At what strain along [0001] under uniaxial stress does the volume per atom of Ti3VC2N2 (R-3m) reach 9.65 Å³, to within 0.01 Å³? We answer this with calculations using PBE in VASP 6.6.1. We are restricted to the settings -1.6, -0.8, 0, +0.8 and +1.6 %, and no other runs can be performed.

A first calculation at 0 % yields 9.58 Å³. At this stage the value is too low. It is known that stretching a crystal usually gives it more volume, and so the setting +0.8 % should bring the value closer to the target. The run gives 9.62 Å³.

A straight line through the last two runs reaches the target at about +1.40 %. The nearest available setting is +1.6 %, and it gives 9.66 Å³. The run at +1.6 % gives 9.66 Å³, which is close enough to 9.65 Å³, so the search ends after three runs.